# Searching crystals of space group C2/m that contain oxygen for a target minimum direct gap

Which of 10 crystals of space group C2/m that contain oxygen has a minimum direct gap of 0.439 eV, within 0.100 eV? The minimum direct gap is calculated with r2SCAN in VASP, one candidate at a time. Before these calculations, the structures had been relaxed with PBE. We already have the mean atomic mass for all candidates, as listed here.

```
candidate      mean atomic mass (u)
AlGaCu2O4                     35.97
Bi4TeSeO4                    110.65
Li2Al3AgO6                    24.89
Li3SbAs2O6                    32.37
HfSiSn2O8                     47.67
YAl3O6                        26.58
ZrSiSn2O8                     40.39
Co2PbAs2H2O10                 37.47
AlGaO3                        28.94
NaBiO2                        65.99
```

Among crystals of space group C2/m that contain oxygen, a higher mean atomic mass has mostly gone with a smaller minimum direct gap in earlier results. The search uses this to pick candidates. We start with Li3SbAs2O6. Its minimum direct gap comes out as 0.864 eV. The result is too high. We move to a crystal with a higher mean atomic mass, Co2PbAs2H2O10 (37.47 u), which gives 1.209 eV. Against expectation, the result for Co2PbAs2H2O10 is further off. So more than the mean atomic mass matters, and we keep searching. Since the value lies above the target, we take HfSiSn2O8, whose mean atomic mass is higher at 47.67 u. Its result is 2.797 eV. HfSiSn2O8 does not follow the rule of thumb: its result is further from the target. Other factors besides mean atomic mass play a part, so we go on. Since the value lies above the target, we take Bi4TeSeO4, whose mean atomic mass is higher at 110.65 u. Its result is 0.380 eV. This crystal is the one that was looked for, so the search stops here.